Selecting by maximum zone-centre phonon frequency without LO shift among crystals that contain zinc

Among 12 crystals that contain zinc, I wanted to find one with a maximum zone-centre phonon frequency without LO shift of 769 cm⁻¹, allowing 20 cm⁻¹. Rather than calculating all of them, I computed the maximum zone-centre phonon frequency without LO shift with LDA in the unnamed plane-wave code for one candidate after another.

I begin with the bulk modulus of the candidates, known from earlier calculations and given in the table below.

\begin{tabular}{lr}
\hline
candidate & bulk modulus (GPa) \\
\hline
ZnCo6GeC2 (P4/mmm) & 272 \\
Zn5CdTe6 (C222) & 59 \\
Na2MgZn (P6\_3/mmc) & 23 \\
Zn6SnO8 (Fm-3m) & 169 \\
Zn2AsBr (R3m) & 42 \\
MnZnS2 (P4/mmm) & 89 \\
MnZnNiRh (Pmmm) & 212 \\
ZnO (wurtzite) & 161 \\
Mn6ZnGeC2 (P4/mmm) & 253 \\
ZnCd3Te4 (P-43m) & 48 \\
Zn6TeSe3S2 (P3m1) & 71 \\
ZnAg (P4/mmm) & 132 \\
\hline
\end{tabular}

To choose among the candidates, I rely on a trend seen in earlier results for crystals that contain zinc: where the bulk modulus is higher, the maximum zone-centre phonon frequency without LO shift is mostly higher as well.

I began with MnZnNiRh, for which the maximum zone-centre phonon frequency without LO shift comes out as 293 cm⁻¹. This is too low, so I turned to a crystal with a higher bulk modulus: ZnCo6GeC2, whose bulk modulus is 272 GPa. It gives 821 cm⁻¹. The straight line through the previous two points meets the target at a bulk modulus near 266 GPa. I chose Mn6ZnGeC2, at 253 GPa, as the nearest remaining candidate and found 771 cm⁻¹. The search is over: this is the crystal that meets the target of 769 cm⁻¹.